### Tuning the lattice parameter c of LiAlO2 (R-3m) by share of Al replaced by Ga

To find the share of Al replaced by Ga at which LiAlO2 (R-3m) had a lattice parameter c of 14.42 Å, within 0.01 Å, a series of SevenNet-0 calculations was run in SevenNet. Runs were possible at 0, 33.3, 66.7 and 100 % and at no intermediate or further settings.

The search began at 66.7 %, which gave 14.52 Å. Too high a value had been obtained, and with only one run the direction was unclear. At 33.3 %, the second run gave 14.46 Å. A straight line through the last two runs reached the target at about 11 %. The nearest available setting was 0 %, which gave 14.40 Å. No setting met the tolerance. The neighbouring settings 0 % and 33.3 % bracketed the target of 14.42 Å, and the nearer result came from 0 %, at 14.40 Å. Linear interpolation between them placed the target at about 11 %.